**Mg4TeSe3 (R3m): finding the thickness of a film with (11-20) faces for a given minimum direct gap**

Task: determine the thickness of a film with (11-20) faces for which the minimum direct gap of Mg4TeSe3 (R3m) equals 2.324 eV to within 0.010 eV, using PBE calculations in the unnamed code. The runs are restricted to 4.3, 6.5, 8.7 and 10.8 Å, and no other settings are available.

A first calculation at 10.8 Å yields 2.172 eV.

Since the first run was already at an end of the range and came out too low, all remaining settings lie on one side. 8.7 Å is next and gives 2.330 eV.

That lies within the tolerance, and the search is complete after two runs.